Target work function in films that contain sodium

Which of 11 films that contain sodium has a work function of 4.2 eV, within 0.1 eV? We calculate the work function for one candidate at a time with PBEsol in GPAW 26.7.0.

For each candidate, the mean nearest-neighbour distance is known from earlier calculations. The table shows these values.

<table>
<tr><th>candidate</th><th>crystal structure</th><th>film</th><th>mean nearest-neighbour distance (Å)</th></tr>
<tr><td>Na3P(10-10)</td><td>P6_3/mmc</td><td>17.1 Å</td><td>2.779</td></tr>
<tr><td>Na2Li3In4(0001)</td><td>–</td><td>9 Å, Na at the surface</td><td>2.894</td></tr>
<tr><td>NaAlGe(100)</td><td>P4/nmm</td><td>10.4 Å</td><td>2.747</td></tr>
<tr><td>Na3In(100)</td><td>I4/mmm</td><td>7.3 Å</td><td>3.259</td></tr>
<tr><td>Na2AlSi2Sn(100)</td><td>–</td><td>8 Å, Sn at the surface</td><td>2.719</td></tr>
<tr><td>NaScCdHg(110)</td><td>P4mm</td><td>4.9 Å</td><td>2.925</td></tr>
<tr><td>Na3Bi(110)</td><td>Fm-3m</td><td>10.7 Å</td><td>3.184</td></tr>
<tr><td>Na3N2O4(010)</td><td>–</td><td>8 Å, N at the surface</td><td>1.607</td></tr>
<tr><td>NaTl(001)</td><td>Fd-3m</td><td>11.2 Å</td><td>3.234</td></tr>
<tr><td>NaAlSi(100)</td><td>P4/nmm</td><td>6.2 Å</td><td>2.706</td></tr>
<tr><td>NaCrSe2(11-20)</td><td>R-3m</td><td>5.6 Å</td><td>2.559</td></tr>
</table>

The search relies on a rule for films that contain sodium. From earlier results, those with a larger mean nearest-neighbour distance mostly show a smaller work function.

1. The search begins with NaAlSi(100), which gives 3.9 eV.
2. The result is below the target. Next is NaCrSe2(11-20), whose mean nearest-neighbour distance is smaller, at 2.559 Å. It gives 4.0 eV.
3. This is too low. So a crystal with a smaller mean nearest-neighbour distance is next: Na3N2O4(010), with 1.607 Å. It gives 4.1 eV.

The search is complete. This is the crystal it was looking for.